## Finding the thickness of a film with (100) faces that gives Co2C (Pnnm) a specified density of states near the Fermi level

At which thickness of a film with (100) faces does the density of states near the Fermi level of Co2C (Pnnm) come to 0.94 states/eV per atom, within 0.01 states/eV per atom? Calculations with PBEsol, carried out in VASP, are used to answer this. Runs are possible at 4.3, 6.5, 8.6 and 10.8 Å, and at no intermediate or other setting.

A first run is made at 6.5 Å. It gives 1.01 states/eV per atom. The value is too high, and with only one run the direction is undetermined. The second run, at 4.3 Å, gives 1.23 states/eV per atom. The change was in the wrong direction. A run on the other side, at 8.6 Å, yields 0.96 states/eV per atom. The change was in the right direction but too small. Moving further, to 10.8 Å, gives 0.94 states/eV per atom. This lies within the tolerance of the target value, and no further runs are needed.